Task: set the biaxial strain in the (10-10) plane so that the density of Si5Ge2SnC4 (P3m1) is 4.043 g/cm³, within 0.020 g/cm³. Method: GFN1-xTB. Program: tblite 0.8.0. Only the settings -1.5, 0, +1.5 and +3 % can be computed.

The first run, at 0 %, gives 4.158 g/cm³. The value is too high. We know that stretching a crystal usually lowers its density. So we move to +3 %. The result is 4.004 g/cm³. The results at 0 % and +3 % bracket the target. So +1.5 % is next. Result: 4.080 g/cm³. No setting meets the tolerance. The neighbouring settings +1.5 % and +3 % give results on either side of 4.043 g/cm³. Neither is close enough. The closest is +1.5 %, with 4.080 g/cm³. A straight line between the two results reaches 4.043 g/cm³ at about +2.2 %.